### Adjusting the strain along [100] under uniaxial stress to bring ScInCdO4 (Imma) to a target transverse strain

ScInCdO4 (Imma): which strain along [100] under uniaxial stress gives a transverse strain of 0.5 %, to within 0.1 %? Calculations with PBE in VASP should answer this. We are restricted to -3, -1.5, +1.5 and +3 %. Any other setting cannot be run.

Began at +3 % and got -0.9 %.

As the value is too low and a crystal that is stretched in one direction usually shrinks across it, the search moves to -1.5 %. This gives 0.5 %. That meets the target of 0.5 % within tolerance. No further runs needed.